Calculations with r2SCAN in VASP 6.6.1, made one candidate at a time, are used to find which of 12 crystals that contain lithium reaches a minimum direct gap of 3.89 eV, within 0.10 eV.

The table that follows sets out the formation energy for each candidate, taken from earlier calculations.

```
candidate          structure  formation energy (eV/atom)
Li3N               ReO3 type                      −0.479
Li4MgP2                 R-3m                      −0.676
Li2MgZrO4              I-4m2                      −3.013
LiInSe2                 R-3m                      −0.992
CsLi2Sb              Heusler                      −0.449
K3Li3Bi2               P-6m2                      −0.405
Li2S                P6_3/mmc                      −1.356
KLiSn4I10               I422                      −0.868
SrLiZrNbO6             F-43m                      −3.145
LiInS2                 I-42d                      −1.148
LiMgF3      cubic perovskite                      −3.382
LiBiO3                   R3c                      −1.365
```

Previous results for crystals that contain lithium suggest a useful rule: where the formation energy is higher, the minimum direct gap is mostly smaller. The search makes use of this.

For LiBiO3, the first crystal calculated, the minimum direct gap is 1.16 eV. Since the value is below the target, a crystal with a lower formation energy comes next. Li2MgZrO4, whose formation energy is −3.013 eV/atom, yields 3.85 eV. This crystal is the one the search set out to find.